This section searches 14 crystals of space group P1 that contain arsenic for an estimated Vickers hardness of 4.44 GPa, with a tolerance of 0.10 GPa. The estimated Vickers hardness of each candidate is computed in turn with UPET 0.3.1 at the PET-OMat-S level.

From earlier calculations, the formation energy of each candidate is known. The values are given in the following table.

```
candidate       formation energy (eV/atom)
AlGa2In3As6                         -0.296
AlGa4InAs3P3                        -0.357
Al2Ga4As3P3                         -0.425
Al3Ga3AsP5                          -0.501
AlGa3In4As4P4                       -0.304
Ga6As3PN2                           -0.296
Al3GaIn4As4P4                       -0.353
GaIn5As2P4                          -0.248
In4As2PN                            -0.063
AlGa3Sb2As2                         -0.223
Al3Ga2In3As2P6                      -0.394
Al5Ga2InAs2P6                       -0.484
Al2In4As5P                          -0.317
AlGa5As4P2                          -0.384
```

Earlier results for crystals of space group P1 that contain arsenic show that those with a higher formation energy mostly have a lower estimated Vickers hardness. This was used to guide the choice. Al3GaIn4As4P4 is calculated first. Its estimated Vickers hardness is 5.22 GPa. Too high a value calls for a higher formation energy. The next candidate, AlGa2In3As6 with -0.296 eV/atom, gives 4.48 GPa. The search ends here, as this crystal fits the target. In total, two runs were made.